### A target phonon-limited resistivity at 300 K among elemental crystals

The task is to find which of 12 elemental crystals has a phonon-limited resistivity at 300 K of 5.17 μΩ cm, within 1.00 μΩ cm. The phonon-limited resistivity at 300 K is calculated for one candidate at a time, with r2SCAN in the unnamed plane-wave code. The following table gives the Drude plasma energy of every candidate, as found in earlier calculations.

| candidate | Drude plasma energy (eV) |
|---|---|
| Cu (fcc) | 9.26 |
| Cu (R-3m) | 8.90 |
| Lu (hcp) | 4.09 |
| Cu (P6_3/mmc) | 8.91 |
| Ga (Cmce) | 5.51 |
| Au (I4/mmm) | 9.14 |
| Ta (bcc) | 8.86 |
| Zr (fcc) | 6.54 |
| Hf (P6/mmm) | 3.49 |
| Na (fcc) | 6.11 |
| Na (bcc) | 6.10 |
| Au (fcc) | 9.14 |

To decide which candidate to try, we rely on earlier results for elemental crystals, in which those with a higher Drude plasma energy mostly have a lower phonon-limited resistivity at 300 K.

We start with Na (fcc) and obtain a phonon-limited resistivity at 300 K of 2.81 μΩ cm.

Since the result is below the target, we turn to a crystal with a lower Drude plasma energy, namely Ga (5.51 eV). It gives 14.19 μΩ cm.

On a straight line through the last two points, the target corresponds to a Drude plasma energy of about 5.99 eV. We therefore take Na (bcc), whose Drude plasma energy of 6.10 eV is the closest left, and obtain 3.00 μΩ cm.

After three runs, the search stops without finding the crystal it was meant to find. The rule behind the search and the values obtained so far place the wanted Drude plasma energy between 5.51 eV and 6.10 eV, but no remaining candidate has a Drude plasma energy in that range. Of the crystals computed, Na (bcc) came closest, with 3.00 μΩ cm.